**Screening of crystals of space group P1 that contain lead for a chosen longitudinal speed of sound**

Among 9 crystals of space group P1 that contain lead, I searched for one whose longitudinal speed of sound is 2.764 km/s to within 0.100 km/s. Each candidate was calculated separately with PET-OMat-S in UPET. Known mean atomic mass of the candidates:

```json
[
  {"candidate": "Si3Ge2SnPb2C4", "mean atomic mass (u)": 67.56},
  {"candidate": "Si6PbC", "mean atomic mass (u)": 48.47},
  {"candidate": "SiGe2Pb", "mean atomic mass (u)": 95.14},
  {"candidate": "SiSn6Pb5", "mean atomic mass (u)": 148.03},
  {"candidate": "Ba4Sn3PbS8", "mean atomic mass (u)": 85.57},
  {"candidate": "Si3Ge2Sn2PbC4", "mean atomic mass (u)": 60.18},
  {"candidate": "Si20Ge2SnPb", "mean atomic mass (u)": 43.04},
  {"candidate": "PtPb3P2", "mean atomic mass (u)": 146.44},
  {"candidate": "Ba4SnPb3S8", "mean atomic mass (u)": 96.63}
]
```

I guide the choice by a trend seen in earlier results for crystals of space group P1 that contain lead: those with a higher mean atomic mass mostly have a lower longitudinal speed of sound. I started with Ba4Sn3PbS8 and obtained 2.875 km/s. To bring the value down, I picked SiGe2Pb, with a higher mean atomic mass (95.14 u), and got 3.791 km/s. The result for SiGe2Pb moved away from the target, against the rule of thumb, so mean atomic mass alone does not settle the matter. I continued the search. Since the value exceeds the target, I took PtPb3P2, whose mean atomic mass is higher at 146.44 u. The result was 2.781 km/s. With this result inside the tolerance, I have found the crystal, after three runs.